# A search for density among crystals that contain cadmium

Here we search 9 crystals that contain cadmium for a density of 4.593 g/cm³, to within 0.100 g/cm³. Each candidate is calculated in turn with MACE-MPA-0, using MACE 0.3.16.

The mean atomic mass of each candidate is already known and is listed below.

| candidate | structure | mean atomic mass (u) |
|---|---|---|
| Zn2CdS3 | P3m1 | 56.56 |
| Zn4Cd2Te2SeS3 | Cm | 76.39 |
| BeCdSeS | P3m1 | 58.11 |
| MgCdSe2 | P-3m1 | 73.66 |
| CdSnTeS | R3m | 97.69 |
| CdGeAs4C2 | P-6m2 | 63.59 |
| CdPtRhBi | F-43m | 154.84 |
| Mg3ZnCd2O6 | Pm | 38.26 |
| Cd3CuO4 | C2/m | 58.10 |

Previous results for crystals that contain cadmium point to a simple pattern. Where the mean atomic mass is higher, the density is mostly higher as well, and the search follows that. First up is Zn2CdS3, which gives 4.248 g/cm³. Too low, so the next pick has a higher mean atomic mass. That is BeCdSeS, at 58.11 u, and it comes out at 4.495 g/cm³. This crystal fits the target, and the search ends here.